For ZnCd3S4 (Cm), the share of Zn replaced by Hg is to be found at which the lattice parameter c comes to 7.0058 Å ± 0.0080 Å. Each setting is calculated with PBEsol in VASP. The possible settings for a run are limited to 0, 33.3, 66.7 and 100 %, so the answer has to be found among these values.

Run 1 is made at 100 %. It gives 7.1612 Å. The value obtained at the extreme setting used first is too high. This leaves only the settings on one side to be examined, beginning with 66.7 %, for which the calculation gives 7.1020 Å. The last two runs, joined by a straight line, point to roughly 13 %. The closest setting that can be used is 0 %, and it yields 7.0049 Å. That is within the tolerance, and no further run is needed.

All runs of this procedure are summarised in the following table, in chronological order.

```json
[
  {"share replaced (%)": 100, "c (Å)": 7.1612},
  {"share replaced (%)": 66.7, "c (Å)": 7.1020},
  {"share replaced (%)": 0, "c (Å)": 7.0049}
]
```